## Tuning the lattice parameter b of Al4As3P (Pmm2) through the share of Al replaced by Pb

The lattice parameter b of Al4As3P (Pmm2) is to be brought to 7.97 Å, within 0.02 Å, by choosing the share of Al replaced by Pb. Calculations use r2SCAN in GPAW. Only the settings 0, 6.25, 12.5 and 25 % are available for calculation.

A first calculation at 6.25 % gives 8.04 Å. The result is above the target. A second run at 25 % is needed to find the direction. It gives 8.29 Å. A linear estimate from the last two runs places the target near 1.0 %. The run at 0 %, the nearest available setting, gives 7.97 Å. The deviation from 7.97 Å is within the tolerance. In total, the search took three runs.

The table below summarizes the runs described above in their original sequence.

```
share replaced (%),b (Å)
6.25,8.04
25,8.29
0,7.97
```